# Progress report: searching crystals of space group Pm for a given minimum direct gap

I have 8 crystals of space group Pm to choose from, and I want one with a minimum direct gap of 3.24 eV within 0.10 eV. I compute the minimum direct gap for one candidate at a time, with r2SCAN in the unnamed plane-wave code.

Here is the mean atomic mass of every candidate, known in advance.

```
candidate   mean atomic mass (u)
Mg2ZnCdS4                     44
Al5Ga3N8                      29
Si5SnN8                       27
TaNbBi2O10                    61
Y3AlN4                        44
YAl2GaN4                      34
GaIn2BP4                      54
Mg4Te3Se                      70
```

Earlier results for crystals of space group Pm indicate that the minimum direct gap tends to be smaller when the mean atomic mass is higher, so I chose candidates with this in mind.

The first calculation, for TaNbBi2O10, gives 0.95 eV.

Since the result is too low, I moved to Al5Ga3N8, whose mean atomic mass is lower at 29 u. The result is 3.78 eV.

From a linear estimate over the last two runs, the mean atomic mass should be about 35 u. The closest remaining candidate is YAl2GaN4 at 34 u, which gives 3.18 eV.

This crystal meets the target of 3.24 eV, and I stopped the search here.